# Choosing the pressure that gives Si2Ge5Sn (R3m) its target lattice parameter c

The lattice parameter c of Si2Ge5Sn (R3m) is to be brought to 39.3410 Å, within 0.0400 Å, by choosing the pressure. Each run is a PET-OMat-S calculation in UPET. Only 0, 1.5, 3 and 4.5 GPa may be used as settings for the runs.

The first run, at 0 GPa, gives 40.2011 Å. The value so far is too high. Since pressure usually shortens the lattice parameters, the next setting to try is 1.5 GPa, which gives 39.8850 Å. Linearly, the target would lie at about 4.1 GPa. The closest setting available is 4.5 GPa. It gives 39.3549 Å. That lies within the tolerance, and the search is complete after three runs.

The table below lists every run described above, in the order in which it was carried out.

| pressure (GPa) | c (Å) |
|---|---|
| 0 | 40.2011 |
| 1.5 | 39.8850 |
| 4.5 | 39.3549 |